We want to find the biaxial strain in the (100) plane that brings the maximum atomic spin moment of Fe4Ge7Sn (Amm2) to 1.166 μB, with a tolerance of 0.020 μB, using PBE calculations in VASP. We start from structures that had already been relaxed with PBEsol. Only the settings -2, -1, 0, +1 and +2 % are open to calculation, so the search proceeds over this list alone.

We begin at +1 % and obtain 1.326 μB. That lies too high, but with only one result we cannot yet tell which way to move. A second run at +2 % gives 1.378 μB.

Drawing a straight line through the last two results, we expect the target near -2.1 %. We therefore run at -2 %, the closest setting available, and obtain 1.129 μB. The straight line through the two latest runs meets the target at about -1.4 %. Taking the nearest available setting, -1 %, we find 1.210 μB. No available setting meets the tolerance. The target of 1.166 μB lies between the results for the neighbouring settings -2 % and -1 %, but both miss it by too much. Of the two, -2 % comes closest, giving 1.129 μB, and a straight-line interpolation between them places the target at about -1.5 %.